We now ask which of 10 crystals that contain lutetium has a density of 12.64 g/cm³, within 0.20 g/cm³, calculating the density for one candidate at a time with PBEsol in VASP. To steer the search we use the mean atomic mass, which is already known for every candidate, as shown in the table below.

```
candidate    structure  mean atomic mass (u)
LuCd         CsCl type                 143.7
LuPtBi          P4/nmm                 193.0
LuYO3              R32                  62.4
NaLuS2            R-3m                  65.5
SrLuCuS3          Cmcm                  70.4
Lu4CoSn8          Pmm2                 131.4
LuYIn6          P4/mmm                 119.1
La4LuSc3O12        P-1                  52.9
LuCu5           P6/mmm                  82.1
LuRu3B2         P6/mmm                  83.3
```

Our choice is guided by earlier results for crystals that contain lutetium, in which a higher mean atomic mass mostly went along with a higher density. Our first choice is LuYO3, for which we obtain 7.46 g/cm³. Since the value is too low, the search turns to a higher mean atomic mass, choosing LuCd (143.7 u). It gives 10.13 g/cm³. As the last result is too low, we pick LuPtBi, whose mean atomic mass of 193.0 u is higher, and find 12.76 g/cm³. With this result inside the tolerance, we have found the crystal we were looking for.